### Choice of thickness of a film with (110) faces for a target electron affinity in GaP (zinc blende)

This entry determines, by PBE calculations in CP2K, the thickness of a film with (110) faces at which GaP (zinc blende) attains an electron affinity of 4.159 eV within 0.006 eV. Only the settings 3.9, 7.8, 11.7 and 15.6 Å are open to calculation.

A first calculation at 15.6 Å yields 4.172 eV. I began at an extreme setting, and the value came out too high. That leaves the settings on a single side, and of these I take 7.8 Å next. The result is 4.120 eV. I choose 11.7 Å next, a setting between 7.8 Å and 15.6 Å, whose results enclose the target. It yields 4.158 eV. This result lies close enough to 4.159 eV, and the search ends after three runs.